At which shear strain between [001] and [110] does the mean nearest-neighbour distance of Zn2CdTe3 (I-4m2) come to 2.6543 Å, within 0.0005 Å? Calculations with PBEsol, performed in VASP 6.6.1, are used to answer this. Only the following settings can be evaluated: 0, +1.5, +3 and +4.5 %.

The first run, at 0 %, gives 2.6650 Å. With the first run at the limit of the range giving too high a value, the remaining settings all lie on one side of it. Of these, +3 % is taken next. The result is 2.6578 Å.

The linear estimate based on the last two runs is approximately +4.5 %. The closest setting that can be used is +4.5 %, and it yields 2.6542 Å. The result agrees with the target of 2.6543 Å within the tolerance, so no further runs are needed.